At what share of Ni replaced by Ru does NiSi2 (fluorite) reach a density of states near the Fermi level of 0.52 states/eV per atom, to within 0.04 states/eV per atom? Calculations with r2SCAN in the unnamed code answer this. For the structures, we used geometries relaxed with PBEsol. Any answer must be taken from the settings that can actually be run, which are 25, 50, 75 and 100 %.

At 25 %, the first value obtained is 0.20 states/eV per atom. With the first run at the end of the available range and its result too low, the search can only move one way. Next is 75 %, which gives 0.41 states/eV per atom.

Since the last step fell short of the target while moving the right way, we continue to 100 %. The result is 0.60 states/eV per atom. None of the available settings is within the tolerance. The target, 0.52 states/eV per atom, falls between the results for 75 % and 100 %, and these two are neighbours. Of the two, 100 % is closer, with 0.60 states/eV per atom. Drawing a straight line between the two results gives about 89 % for the target.

The runs mentioned on this page are tabulated below in the sequence they were done.

```
share replaced (%)  DOS within 0.4 eV of the Fermi level (states/eV per atom)
25                                                                       0.20
75                                                                       0.41
100                                                                      0.60
```